In this example, the question is at which biaxial strain in the (0001) plane the minimum direct gap of Ba3BPO3 (P6_3/mmc) reaches 1.61 eV, within 0.01 eV. To answer it, we run calculations with PBEsol in the unnamed plane-wave code. Keep in mind that runs can only be done at the following settings: -1, 0, +1 and +2 %.

The first calculation, at 0 %, gives 1.66 eV. Too high so far. One run is not enough to tell the direction, so the next calculation is at −1 %, giving 1.70 eV. Using a straight line through the two latest results, the estimate is about +1.2 %. The closest setting we can use is +1 %, and it yields 1.62 eV. Here the result matches the target of 1.61 eV within the tolerance, and the search ends.